The task: find the biaxial strain in the (0001) plane at which MgZnO2 (R-3m) has an electronic permittivity of 4.11, give or take 0.01. Calculations with PBE, run in VASP, will answer it. Keep in mind that runs can only be done at the following settings: -2, -1, 0, +1 and +2 %.

As a first run, we take 0 %. This gives 4.07. This value is below the target, and one point alone does not show the direction to move. A second run at +2 % gives 4.16. Using a straight line through the two latest results, the estimate is about +0.9 %. The closest setting we can use is +1 %, and it yields 4.11. This result is close enough to the target of 4.11, and the search stops here after three runs.

Here is a summary of all the runs, arranged in the order in which they were performed.

| strain (%) | electronic relative permittivity |
|---|---|
| 0 | 4.07 |
| 2 | 4.16 |
| 1 | 4.11 |